The task is to find the share of N replaced by P at which BN (zinc blende) has a density of 3.26 g/cm³, within 0.03 g/cm³. For this, calculations are made with PBE in Quantum ESPRESSO 7.5. The choice of settings is limited, since a run can be set up only at 0, 25, 50, 75 and 100 %.

At 100 %, the first run gives 2.95 g/cm³. The search was started at an extreme setting, and the result came out too low. Only one direction is left open. With 75 %, the next run yields 3.05 g/cm³.

A straight line through the last two runs reaches the target at about 22 %. The nearest setting available is 25 %, where 3.27 g/cm³ is obtained. The result is close enough to the target, 3.26 g/cm³, and no further runs are needed. In total, three runs were made.